The question here is at which pressure the density of NbO2 (I4_1/amd) reaches 6.03 g/cm³, to within 0.01 g/cm³. We answer it with PBE calculations in Quantum ESPRESSO. Runs were not possible at arbitrary settings. We could use 0, 3, 6 and 9 GPa and no others.

The first run, at 0 GPa, gives 5.74 g/cm³. The result so far is too low. Since pressure raises the density, the next setting should lie on the side that corrects this, so we ran 6 GPa, which gave 5.94 g/cm³.

A linear estimate from the last two runs puts the target at roughly 8.7 GPa. The nearest setting available is 9 GPa, and the run there yields 6.03 g/cm³. This meets the target within the tolerance, and the search stops here. All together, three runs were made.